Which strain along [001] under uniaxial stress brings the mean nearest-neighbour distance of Ge5C3 (P-43m) to 2.1003 Å? We accept results within 0.0008 Å. Each run is done with GPAW 26.7.0 at the PBE level. The list of possible settings is fixed: -2, -1, 0, +1 and +2 %. Runs at other settings are not possible.

At −1 %, the first calculation gives 2.1027 Å. The search stands at a value that is too high. It is known that stretching a crystal usually moves its atoms apart. Following that, the next setting is −2 %. It gives 2.0986 Å. −2 % and −1 % are neighbours among the available settings. Their results bracket the target of 2.1003 Å. Neither result is close enough. The better of the two is −2 %, which gives 2.0986 Å. On a straight line between them, the target would sit at about −1.6 %.